**The share of Zn replaced by Cd at which ZnS (P6_3mc) reaches a given band gap**

Target: a band gap of 2.78 eV for ZnS (P6_3mc), within 0.06 eV. Variable: share of Zn replaced by Cd. Method: HSE06 in VASP 6.6.1. A relaxation with PBEsol preceded these calculations. The set of possible settings is fixed. It consists of 0, 37.5, 62.5, 87.5 and 100 %.

The search begins at 87.5 %, with a result of 2.29 eV.

The result is below the target. To find the direction, a second run is made at 37.5 %. Result: 2.81 eV.

This lies within the tolerance. The search ends.